**Search among crystals that contain cadmium for a target lattice thermal conductivity at 300 K**

This section records a search among 11 crystals that contain cadmium for one with a lattice thermal conductivity at 300 K of 8.1 W/(m K), within 0.5 W/(m K). Each candidate was calculated in turn with PET-MAD-S 1.6 in UPET 0.3.1.

The mean atomic mass of each candidate is already known and is listed below.

| candidate | structure | mean atomic mass (u) |
|---|---|---|
| Cd3SeS2 | I-4m2 | 80.1 |
| CdZnS2 | Pmn2_1 | 60.5 |
| Cd2HgS3 | I-4m2 | 86.9 |
| ZnCdSeS | R3m | 72.2 |
| ZnCdO2 | P-4m2 | 52.4 |
| ZnCd2SeS2 | I-4m2 | 72.2 |
| ZnCdTe2 | Pmn2_1 | 108.2 |
| CdHgSeS | Pmm2 | 106.0 |
| CdZnS2 | P-4m2 | 60.5 |
| CdSe | wurtzite | 95.7 |
| ZnCdSeS | Pmm2 | 72.2 |

I relied on a trend seen in earlier results for crystals that contain cadmium: where the mean atomic mass is higher, the lattice thermal conductivity at 300 K mostly falls. My first calculation was for CdHgSeS. The result is 0.8 W/(m K). Since the result is too low, the next candidate has a lower mean atomic mass. I chose Cd3SeS2 (80.1 u), which gives 7.5 W/(m K). That is too low, so I turned next to a crystal with a lower mean atomic mass: ZnCd2SeS2, whose mean atomic mass is 72.2 u. It gives 5.8 W/(m K). The rule of thumb failed for ZnCd2SeS2, whose result moved away from the target. The mean atomic mass is not the only factor, so I went on with the search. Since the result is too low, the next candidate has a lower mean atomic mass. I chose CdZnS2 (Pmn2_1) (60.5 u), which gives 8.2 W/(m K). So this is the crystal that the search was meant to find, reached after four runs.